This search examines 15 crystals of space group I4/mmm for a mean nearest-neighbour distance of 2.3969 Å, with a tolerance of 0.0400 Å. Each candidate is calculated individually with PBEsol, using VASP 6.6.1. As a basis for the selection, the table lists the previously known mean atomic mass of each candidate.

```
candidate   mean atomic mass (u)
Zn2InPO2                    51.4
K3Ru2Br10O                  70.9
RuSi2                       52.4
AuSb3                      140.6
TaNb2N3                     68.1
BaAu2Se2                   137.8
TaGa3                       97.5
CaNi2P2                     43.9
Sm2SbO2                     90.9
Ca2In2O5                    43.3
Nd2FeO4                     58.3
La2CrO4                     56.3
K5Sr2Sb3                    73.6
Hf3TiH8                     49.3
Mg3Cd2O5                    37.8
```

The choice of candidates is guided by earlier results for crystals of space group I4/mmm, in which a higher mean atomic mass mostly accompanies a larger mean nearest-neighbour distance.

Starting with Sm2SbO2, one obtains a mean nearest-neighbour distance of 2.5070 Å.

As the result exceeds the target, the next candidate should have a lower mean atomic mass. K5Sr2Sb3, at 73.6 u, is chosen and yields 3.5122 Å.

Contrary to expectation, the result for K5Sr2Sb3 moves away from the target. Since the mean atomic mass does not account for everything, the search is continued. Since the result is too high, the search moves to a lower mean atomic mass. The candidate Mg3Cd2O5, whose mean atomic mass is 37.8 u, gives 2.1604 Å.

The last two results, joined by a straight line, point to a mean atomic mass of about 44.1 u. Calculation for the nearest remaining candidate, CaNi2P2 with 43.9 u, returns 2.3986 Å.

Accordingly, this is the crystal sought, and the search is concluded.